Task: find the biaxial strain in the (001) plane at which the mean nearest-neighbour distance of MnNiF4 (Cmmm) reaches 2.0352 Å, within 0.0010 Å. Calculations with PBEsol in Quantum ESPRESSO 7.5. Runs are available only at 0, +0.8, +1.6 and +2.4 %.

The first calculation, at 0 %, gives 2.0186 Å. Value so far is too low. Since stretching a crystal usually moves its atoms apart, the next setting is +0.8 %, which gives 2.0267 Å. From a linear fit to the last two runs, target near +1.64 %. Closest setting +1.6 % gives 2.0353 Å. The result is close enough to 2.0352 Å. Search ends.